For AlRu (CsCl type), we want a density of 8.126 g/cm³ (within 0.010 g/cm³) and ask which pressure gives it. Calculations with PET-MAD-S 1.6 in UPET 0.3.1 were used to find out. The calculations could be done at 0, 2.5, 5 and 7.5 GPa only.

The first run, at 0 GPa, gives 8.029 g/cm³. Since pressure raises the density and our value was too low, it made sense to try 5 GPa next. That run gave 8.222 g/cm³. From a straight line through the last two runs we expect the target at about 2.5 GPa. The nearest setting is 2.5 GPa, giving 8.128 g/cm³. We stopped here, since this result is within the tolerance. In total the search took three runs.